# Using thickness of a film with (110) faces to steer AlAs (zinc blende) toward a chosen minimum direct gap

We look for the thickness of a film with (110) faces that brings the minimum direct gap of AlAs (zinc blende) to 2.00 eV, within 0.03 eV, calculating each setting with r2SCAN+rVV10 in VASP. The crystal structures had been relaxed with PBE before these calculations. We can only run the calculations at 4.1, 8.1, 12.2 and 16.2 Å.

At 4.1 Å, the first result is 2.49 eV. The value from the first run, made at the extreme setting, is too high. With only one direction left, we take 12.2 Å next. The result is 1.92 eV. The target lies between the results at 4.1 Å and 12.2 Å, so we run at 8.1 Å, which lies between them. It gives 2.00 eV. This meets the target of 2.00 eV within the tolerance. The search is complete.